Our target is a volume per atom of 23.5 Å³ for ZnSnAs2 (I-42d), within 0.1 Å³. We vary the share of As replaced by P and calculate each setting with PBEsol in GPAW. Here the calculation accepts only a few settings, namely 0, 25, 50, 75 and 100 %.

We begin at 100 %, which gives 22.3 Å³. Our first choice is the setting at one end of the range, and the result is too low. Only one side is left to search. We continue with 75 %, which gives 22.9 Å³. A straight line through the last two runs reaches the target at about 50 %. The nearest available setting is 50 %, which gives 23.6 Å³. The result matches 23.5 Å³ within the tolerance, which ends the search.